Matching a required density within crystals that contain cobalt

There are 10 crystals that contain cobalt to choose from, and the goal is a density of 7.5 g/cm³ within 0.1 g/cm³. Candidates are calculated in turn with SevenNet-l3i5 in SevenNet. Here is the mean atomic mass for all candidates, which was known beforehand.

```
candidate          mean atomic mass (u)
FeCo2Ni (I4/mmm)                     58
HfCoNiSi2 (C2/m)                     70
CoNi2Cu (P2/m)                       60
TiAlCoPt (P4mm)                      82
Co5CuRu (P-6m2)                      66
CoNiSi4 (C2/m)                       38
In3Co (P4_2/mnm)                    101
Co2AsP (Pmn2_1)                      56
CoNiPtSi6 (Imm2)                     53
MnFe3CoNi3 (Pmm2)                    57
```

In earlier results for crystals that contain cobalt, the mean atomic mass and the density mostly rise together. A higher mean atomic mass therefore points to a higher density, and that guides the choice. The search begins with HfCoNiSi2, which gives 8.7 g/cm³. Too high. The next candidate is Co2AsP, whose mean atomic mass is lower at 56 u, and it gives 7.5 g/cm³. That result is within the tolerance of the target, so this is the crystal the search was after.